Calculations with PBE in Quantum ESPRESSO are used to find out at which strain along [0001] under uniaxial stress the volume per atom of MgScGaO4 (R3m) equals 11.757 Å³, to within 0.020 Å³. Calculations are possible at 0, +1.5, +3 and +4.5 %. Settings in between these values are not covered.

A first run is made at 0 %. It gives 11.566 Å³. A result that is too low can be corrected with a known relation, namely that stretching a crystal usually gives it more volume. Following it, the search continues at +1.5 %, which gives 11.642 Å³. Since the result moved toward the target but fell short, the next setting is +4.5 %, further in the same direction. It gives 11.805 Å³. A linear estimate from the last two results places the target near +3.6 %. The next run is therefore at +3 %, the closest setting available, and it gives 11.721 Å³. No available setting meets the tolerance. The neighbouring settings +3 % and +4.5 % give results on either side of 11.757 Å³, and of the two, +3 % comes closest with 11.721 Å³. Interpolating linearly between them places the target near +3.6 %.